## MgAlGaO4 (Imma) and biaxial strain in the (001) plane: a step-by-step search for a wanted band gap

Our question is at what biaxial strain in the (001) plane the band gap of MgAlGaO4 (Imma) reaches 6.630 eV, allowing a tolerance of 0.040 eV. To answer it, we run calculations with GLLB-SC in GPAW. For these calculations we started from crystal structures that had been relaxed with PBEsol. Only -1.5, 0, +1.5 and +3 % are available as settings for the runs, and any answer must be chosen from among them.

We begin with a first run at 0 %, which gives 6.948 eV.

The value is above the target. Since one run does not show the direction, we try -1.5 % next and get 7.135 eV.

The last two runs define a straight line that crosses the target at around +2.6 %. At +3 %, the closest setting to that, the result is 6.537 eV.

One of the runs at 0 % and +3 % is above the target and the other below, so we choose +1.5 % in between. The result is 6.737 eV.

The target 6.630 eV lies between the results for +1.5 % and +3 %, which are neighbouring settings, yet neither result falls within the tolerance. The closer of the two is +3 %, with 6.537 eV. A straight line between the two results would reach the target at about +2.3 %.